Screening crystals that contain zinc for a chosen minimum direct gap

Of 12 crystals that contain zinc, one was sought with a minimum direct gap of 1.2 eV, within 0.1 eV. The minimum direct gap was calculated candidate by candidate, using PBE in VASP 6.6.1. The mean nearest-neighbour distance of each candidate was already known from earlier calculations:

| candidate | mean nearest-neighbour distance (Å) |
|---|---|
| Zn2Cd3TeSe4 (Cm) | 2.582 |
| Zn4TeSe2S (I-4) | 2.448 |
| ZnPb2Se2S (Cm) | 2.568 |
| Na2ZnO2 (P2_1/c) | 2.110 |
| ZnAlInS4 (R3m) | 2.407 |
| CaZnSn2O6 (R3) | 2.087 |
| ZnSeO4 (Cmcm) | 1.735 |
| RbScZnN2 (P-4m2) | 2.317 |
| Zn2GaInO5 (P6_3/mmc) | 2.003 |
| Zn3Be2SeS4 (R3m) | 2.223 |
| ZnCdGe2O6 (R3) | 1.951 |
| ZnHgPb6Te8 (P2/m) | 2.953 |

Earlier results for crystals that contain zinc showed that those with a larger mean nearest-neighbour distance mostly had a smaller minimum direct gap. This guided the choice of candidates. First candidate: RbScZnN2. Its minimum direct gap came out as 1.9 eV. Result too high. Moved to a larger mean nearest-neighbour distance with Zn2Cd3TeSe4 (2.582 Å): 0.6 eV. The last two results, joined by a straight line, placed the target near a mean nearest-neighbour distance of 2.460 Å. The nearest candidate left, Zn4TeSe2S at 2.448 Å, was run next and gave 1.2 eV. That matched the target of 1.2 eV within the tolerance, and the search among crystals stopped here.